Which biaxial strain in the (001) plane gives PtBi2 (I4/mmm) the density we want

What biaxial strain in the (001) plane puts the density of PtBi2 (I4/mmm) at 13.93 g/cm³? Within 0.02 g/cm³ is good enough. We try settings one by one with PBE+D3(BJ) in GPAW 26.7.0. Runs are possible at -1, 0, +1 and +2 %. That's the full list.

At 0 %, the result is 14.04 g/cm³. That's our starting point. Our value is too high. Because stretching a crystal usually lowers its density, the next step is +2 %. It gives 13.82 g/cm³. A linear estimate from the last two runs says about +1.0 %. Closest available is +1 %. It gives 13.93 g/cm³. That is close enough to 13.93 g/cm³. The search is done after three runs.